Using LDA (VWN) in FLEUR, I calculate the effective electron mass of 9 crystals of two elements one at a time until one reaches 0.179 mₑ within 0.020 mₑ. Before these calculations, I relaxed the crystal structures with r2SCAN+D3(BJ).

I list below the known minimum direct gap of the candidates, as obtained in earlier calculations.

| candidate | structure | minimum direct gap (eV) |
|---|---|---|
| HgI2 | P4_2/nmc | 0.95 |
| As2Se3 | Pnma | 0.68 |
| Bi2Te3 | R-3m | 0.34 |
| HfSe2 | CdI2 type | 1.32 |
| CdI2 | P4_2/nmc | 1.85 |
| PtO2 | CdI2 type | 1.88 |
| WS2 | P6_3/mmc | 1.75 |
| ZrS2 | CdI2 type | 1.39 |
| GaSe | C2/m | 1.28 |

Earlier results for crystals of two elements show that those with a larger minimum direct gap mostly have a larger effective electron mass. I use this to choose the next candidate. The search begins with WS2. Its effective electron mass is 0.522 mₑ. The result is above the target. Next is HgI2, with a smaller minimum direct gap of 0.95 eV, which gives 0.165 mₑ. This is the crystal I was looking for, so the search ends here.